Calculations with PBE in the unnamed code are made, one candidate after another, to find which of 13 crystals that contain zinc reaches a Debye temperature of 395 K within 9 K. Earlier calculations provide the volume per atom for every candidate. These values are given in the following table.

```
candidate	structure	volume per atom (Å³)
Zn2Cd2SeS3	P3m1	23.9
Mg3ZnSe4	Pm-3m	20.5
ZnAlTlO4	R3m	12.2
MgZn3Se4	Pm-3m	19.8
CdZnS2	R3m	23.0
Mg2Zn3CdO6	C2	12.9
Zn2Ge2As3P	C2	22.7
MgZnO2	P3m1	12.3
Zn2NiPd	Pmmm	13.3
LaZnSbO	P4/nmm	21.8
ZnCd5SeS5	P3m1	25.6
ZnCd3Te2Se2	Fmm2	31.1
LaZnSbS	P4/nmm	25.7
```

The selection is guided by a trend found earlier for crystals that contain zinc: those with a larger volume per atom tend to have a lower Debye temperature.

For Zn2Ge2As3P, the first candidate, the calculation yields 334 K.

The value lies below the target. The search therefore turns to MgZn3Se4, whose volume per atom of 19.8 Å³ is smaller, and obtains 302 K.

The result for MgZn3Se4 moved away from the target, contrary to the rule of thumb. The volume per atom is therefore not the only factor, and the search continues. A smaller volume per atom is called for, as the last value was too low. For Zn2NiPd, with a volume per atom of 13.3 Å³, the calculation gives 353 K.

As the result falls short of the target, the next candidate should have a smaller volume per atom. ZnAlTlO4, with 12.2 Å³, gives 389 K.

This crystal therefore meets the requirement, and the search ends.